We search among 9 crystals of space group C2/m for a crystal with an effective hole mass of 0.47 mₑ, within 0.03 mₑ. We calculate the effective hole mass for one candidate at a time with r2SCAN in the unnamed code.

We list the minimum direct gap of all candidates, taken from earlier calculations, in the table below.

```
candidate	minimum direct gap (eV)
LiAu7O4	0.72
HfSnPb2O6	2.91
Y3Sc2GaN6	0.91
YSc2In2N5	1.88
YAl4N5	2.72
YSc8AlGa2N12	0.88
Mg2TiGeO6	2.85
Mg2ZnC3N6	3.71
Ca5SeS4	3.13
```

Earlier results for crystals of space group C2/m show that those with a larger minimum direct gap mostly have a larger effective hole mass, and this guides the choice of candidates.

The search begins with YSc8AlGa2N12, which yields 0.36 mₑ.

To bring the value up, we move to Y3Sc2GaN6, which has a larger minimum direct gap (0.91 eV). Its result is 0.43 mₑ.

Since the result is too low, the next candidate has a larger minimum direct gap. YSc2In2N5 (1.88 eV) gives 0.68 mₑ.

The search does not yield a crystal. By the guiding rule and the computed results, a suitable crystal has a minimum direct gap above 0.91 eV and below 1.88 eV. None of the candidates left untried meets this condition. The nearest value among the results belongs to Y3Sc2GaN6 and amounts to 0.43 mₑ.